**Crystals of space group Pm-3m: matching a target volume per atom**

Among 13 crystals of space group Pm-3m, one with a volume per atom of 12.8 Å³ is sought. The tolerance is 0.8 Å³. Candidates are calculated one after the other with PBE in VASP 6.6.1.

The mean atomic mass needs no calculation here. The known values are listed below.

\begin{tabular}{lr}
\hline
candidate & mean atomic mass (u) \\
\hline
TaAu3P & 160.6 \\
SrRh6 & 100.7 \\
Ni & 58.7 \\
Ca3HfI & 85.1 \\
Li3OF & 11.2 \\
Cd3AgS4 & 71.7 \\
RhB4 & 29.2 \\
Cd3Te5 & 121.9 \\
NaB3Te & 36.6 \\
Mg4S & 25.9 \\
Mg3ZrN & 35.6 \\
Ti3H2 & 29.1 \\
ZrTi3N4 & 36.4 \\
\hline
\end{tabular}

Earlier results cover crystals of space group Pm-3m. In them, a larger volume per atom usually accompanies a higher mean atomic mass. That trend guides which candidate comes next.

The search starts with RhB4. The result is 8.5 Å³.

This lies below the target. The search moves to a higher mean atomic mass. The candidate is Ni (58.7 u), and it gives 12.6 Å³.

This crystal is the one sought. The search ends.